The biaxial strain in the (001) plane at which the density of InAlN2 (Cm) reaches 5.42 g/cm³, within 0.01 g/cm³, was determined from PBEsol calculations performed with VASP 6.6.1. The available settings are restricted to -0.75, 0, +0.75 and +1.5 %.

The first calculation, performed at 0 %, yielded 5.51 g/cm³.

The value obtained so far was too high. Since stretching a crystal usually lowers its density, the search moved to +1.5 %, which gave 5.42 g/cm³. This is within the tolerance, and the search was therefore ended.